Target: a band gap of 2.57 eV (tolerance 0.01 eV) for VCu3S4 (P-43m), to be reached by adjusting the strain along [001] under uniaxial stress. Method evGW0@PBEsol, code VASP. The crystal structures had been relaxed beforehand with PBEsol. Calculations are limited to 0, +1.2, +2.4 and +3.6 %.

A first calculation at 0 % yields 2.62 eV. The value from the first run, taken at a range limit, exceeds the target. The search continues on the one open side with +2.4 %, which gives 2.53 eV. A straight line through the last two runs reaches the target at about +1.3 %. The nearest available setting is +1.2 %, which gives 2.57 eV. This matches the target within tolerance. Three runs in total.